The aim is to find the biaxial strain in the (001) plane that brings the volume per atom of La2TaAsO8 (Cm) to 12.45 Å³, within a tolerance of 0.01 Å³. The calculations are carried out with PBEsol in VASP. Only the settings -3, -2, -1 and 0 % were available for the calculations.

At 0 %, the result was 12.69 Å³. The present result is too high, and because stretching a crystal usually gives it more volume, the appropriate side of the range is clear. The next run, at -1 %, returned 12.61 Å³. A linear estimate from the last two results places the target near -3.0 %. The run at -3 %, the closest setting available, gave 12.45 Å³. The target is thus met within the tolerance, and the search concludes.